The aim was to find which of 16 crystals that contain gallium has a band gap of 1.571 eV to within 0.100 eV. Candidates were calculated one after another with ABINIT 10.8.3 at the PW91 level. The crystal structures had been relaxed beforehand with PBEsol. The following table gives the known mean atomic mass for each candidate.

| candidate | structure | mean atomic mass (u) |
|---|---|---|
| Ga3As2N | Cmc2_1 | 62 |
| GaAlSb2 | P3m1 | 85 |
| GaAlN2 | P4/mmm | 31 |
| Al2Ga3Sb4As | Imm2 | 83 |
| GaAlP2 | R3m | 40 |
| GaInN2 | P3m1 | 53 |
| GaAl3N4 | Cm | 26 |
| Ga2O3 | R-3c | 37 |
| Sr2CaGa3Sn3H3 | R3 | 65 |
| Y3GaO6 | R3 | 43 |
| ZnGa4CdO8 | F-43m | 42 |
| AlGa2InSb4 | P3m1 | 96 |
| YGa2BN4 | Pm | 37 |
| GaInSb2 | P3m1 | 107 |
| AlGa2N3 | P6_3mc | 35 |
| GaInO3 | P6_3/mmc | 47 |

Among crystals that contain gallium, a higher mean atomic mass has been found in earlier results to go mostly with a smaller band gap, and the selection was guided accordingly.

A value of 2.553 eV was obtained for the first candidate, AlGa2N3. A crystal with a higher mean atomic mass was required, since the result was too high. For GaInO3, with 47 u, the calculation yielded 1.586 eV. Since this result lies within the tolerance, the search was concluded with this crystal.